Using PBEsol in VASP, I calculate the density of one candidate at a time, looking among 12 crystals of space group P1 that contain sulfur for a value of 4.86 g/cm³ within 0.10 g/cm³. Known values of the mean atomic mass for the candidates:

```
candidate      mean atomic mass (u)
AlCuS2                           39
MgZnCd2Te3S                      91
GeSnSeS3                         61
BPS3O                            26
Na6AsPSe4S4                      43
Mg2Ag4Ge2Te7S                    97
Ge3SnSe2S6                       57
CdAg2SnSe2S2                     84
Li4SiGeS6                        27
Ga2CuAgTe2SeS                    85
GeSn3Se3S5                       69
Li4H4SeSO10                      15
```

I rely on a trend from earlier results for crystals of space group P1 that contain sulfur: those whose mean atomic mass is higher mostly have a density that is higher.

The search begins with CdAg2SnSe2S2, with a density of 5.50 g/cm³. That is too high, so I turn to a crystal with a lower mean atomic mass: GeSn3Se3S5, at 69 u. It gives 4.89 g/cm³. GeSn3Se3S5 gives 4.89 g/cm³, close enough to 4.86 g/cm³. That took two runs in all.